Which thickness of a hydrogen-capped film with (110) faces gives SiC (zinc blende) a band gap of 3.62 eV, within 0.02 eV? We find out by calculation with PBE0@PBE in GPAW 26.7.0. The atomic positions and cells had already been relaxed with LDA. Runs are available only at 4.6, 6.1, 7.7 and 9.2 Å.

First run: at 6.1 Å, the result is 4.11 eV.
This value is too high. One run does not show which way to go. So a second run is made at 9.2 Å, and it gives 3.62 eV.
This falls within the tolerance. No further runs are needed.